At which biaxial strain in the (0001) plane does the in-plane stress of SnSeS (P3m1) come to -2.09 GPa, within 0.20 GPa? This is determined here with LDA calculations carried out in GPAW. Runs can be carried out only at -1.5, -0.75, +0.75 and +1.5 %, so the answer has to be found among these settings.

The search begins at +0.75 %, where the result is 0.96 GPa. More stretching needs more tensile stress, as is known from physics. With the current value too high, this fixes the side on which the next setting lies, and -0.75 % was therefore run. Its result was -1.05 GPa. Drawing a straight line through the last two runs places the target near -1.53 %. The closest setting that can be used is -1.5 %, and there the result is -2.17 GPa. This is close enough to the target to end the search, which took three runs in total.